Wanted is the biaxial strain in the (0001) plane at which the mean nearest-neighbour distance of TiSnSe4 (P3m1) comes to 2.620 Å, give or take 0.001 Å. The answer comes from calculations with PET-MAD-S 1.6+D3(BJ) in UPET. The available settings are limited to -1, 0, +1 and +2 %.

At 0 %, the first calculation gives 2.629 Å.

So far the value is too high. It is known that stretching a crystal usually moves its atoms apart. This points to −1 % as the next setting. The result is 2.620 Å.

This is within the tolerance of the target. The search ends with two runs in total.